The task is to find, among 9 crystals that contain aluminium, one with a minimum direct gap of 2.13 eV within 0.07 eV. The minimum direct gap is calculated with rev-vdW-DF2 in Quantum ESPRESSO, candidate by candidate. The crystal structures were relaxed beforehand with PBEsol.

For guidance, the table gives the mean atomic mass of every candidate, already known.

| candidate | mean atomic mass (u) |
|---|---|
| GaAlAs2 (R3m) | 62 |
| Al4SeS3 (Pm) | 35 |
| AlInP2 (P-4m2) | 51 |
| Al3Ga4As7 (P1) | 63 |
| AlBP2 (R3m) | 25 |
| GaAlN2 (R3m) | 31 |
| YAlN2 (R3m) | 36 |
| InAlN2 (R3m) | 42 |
| Al4Ga2As5P (P3m1) | 54 |

In earlier results for crystals that contain aluminium, the minimum direct gap is mostly smaller where the mean atomic mass is higher. This is used to pick candidates.

1. Starting with InAlN2, we obtain a minimum direct gap of 0.81 eV.
2. Below target. The next candidate, GaAlN2, has a lower mean atomic mass of 31 u and gives 2.66 eV.
3. The last two results, joined by a straight line, point to a mean atomic mass near 34 u. Among those left, Al4SeS3 at 35 u is closest, and it gives 1.93 eV.

The search has ended without a match. The results so far and the search rule put the wanted mean atomic mass between 31 u and 35 u, but no untried candidate falls in that range. The closest result came from Al4SeS3, with 1.93 eV.